For GeO2 (rutile), the minimum direct gap depends on the biaxial strain in the (110) plane. Runs with PBE in CP2K find the biaxial strain in the (110) plane that gives 0.76 eV, within 0.04 eV. Runs are possible only at 0, +0.75, +1.5 and +2.25 %.

At 0 %, the first run gives 0.83 eV. The value from the first run is too high. That run used an extreme setting, so only one direction is left. We take +0.75 % next. The result is 0.65 eV. No setting meets the tolerance. The neighbouring settings 0 % and +0.75 % give results on either side of 0.76 eV. Neither is close enough. The closest is 0 %, with 0.83 eV. A straight line between the two results reaches 0.76 eV at about +0.29 %.